### Finding the thickness of a hydrogen-capped film with (11-20) faces that gives Si3Sn (P3m1) a chosen ionisation energy

We look for the thickness of a hydrogen-capped film with (11-20) faces that gives Si3Sn (P3m1) an ionisation energy of 5.107 eV, within 0.030 eV, using PBE calculations in GPAW 26.7.0. The available runs cover 6.1, 8.1, 10.1 and 12.2 Å and nothing in between.

A first run at 8.1 Å returns 4.776 eV.

To see which way the value moves after a first result that is too low, we add a run at 6.1 Å and obtain 5.125 eV. With the target reached within the tolerance, no further runs are needed. In total the search took two runs.